# Data on W2MoSe3S3 (single layer): biaxial strain in its plane and the resulting band gap

The band gap of W2MoSe3S3 (single layer) is to be brought to 2.30 eV, within 0.03 eV, by adjusting the biaxial strain in its plane. Each setting is calculated with PBE0@PBE using GPAW. Each structure had first been relaxed with PBE. Calculations are available only at the following settings: 0, +1, +2 and +3 %.

A first calculation at 0 % gives 2.89 eV. The search proceeds to +2 % and obtains 2.53 eV. This follows from the first run, made at the edge of the range, having returned too high a value, which left only one side to explore. Drawing a straight line through the last two results gives about +3.3 % for the target. The run is made at +3 %, the nearest available setting, and yields 2.29 eV. This value is acceptable, being within the tolerance, and the search concludes with three runs in all.